Biaxial strain in the (11-20) plane as a control of the mean nearest-neighbour distance in CaZn2P2 (P-3m1)

For CaZn2P2 (P-3m1), we seek the biaxial strain in the (11-20) plane giving a mean nearest-neighbour distance of 2.533 Å, with a tolerance of 0.001 Å, from PBE+D3 calculations carried out in SIESTA. Calculations are available only at -1.5, -0.75, 0, +0.75 and +1.5 %.

The calculation at 0 %, the starting point, gives 2.530 Å. The value so far is too low. Since stretching a crystal usually moves its atoms apart, the next run used +1.5 %, which gave 2.537 Å. The linear estimate from the last two runs places the target near +0.64 %. We run at +0.75 %, the closest available setting, and obtain 2.533 Å. This result lies within the tolerance, which ends the search after three runs.

For reference, the table gives all runs in the sequence in which they were performed.

| strain (%) | mean nearest-neighbour distance (Å) |
|---|---|
| 0 | 2.530 |
| 1.5 | 2.537 |
| 0.75 | 2.533 |